Among 11 crystals of three elements, we look for a band gap of 8.94 eV, with a tolerance of 0.20 eV. The band gap is calculated with HSE06+D3 in VASP 6.6.1, one crystal after another. Below, each candidate is shown with its mean atomic mass, which is known beforehand.

<table>
<tr><th>candidate</th><th>structure</th><th>mean atomic mass (u)</th></tr>
<tr><td>H3CF</td><td>P2_1/c</td><td>6.8</td></tr>
<tr><td>H4C8N</td><td>P-1</td><td>8.8</td></tr>
<tr><td>ScSiSe3</td><td>P-31m</td><td>62.0</td></tr>
<tr><td>CuC2N3</td><td>Cmcm</td><td>21.6</td></tr>
<tr><td>InSbSe</td><td>Pm</td><td>105.2</td></tr>
<tr><td>Bi2Te2Se</td><td>R-3m</td><td>150.4</td></tr>
<tr><td>MoH3F3</td><td>R3m</td><td>22.3</td></tr>
<tr><td>H3SeC4</td><td>P2_1/c</td><td>16.3</td></tr>
<tr><td>CSO</td><td>R3m</td><td>20.0</td></tr>
<tr><td>Sb2Te2Se</td><td>C2/m</td><td>115.5</td></tr>
<tr><td>Sb3As5Se12</td><td>Pm</td><td>84.4</td></tr>
</table>

Among crystals of three elements, a higher mean atomic mass has in earlier results mostly gone with a smaller band gap, and we use this to pick the next candidate.

For ScSiSe3, the first candidate, the band gap is 2.01 eV. Too low, so we pick a lower mean atomic mass. For H3CF, with 6.8 u, we get 8.96 eV. So this is the crystal that matches the target of 8.94 eV, and the search ends.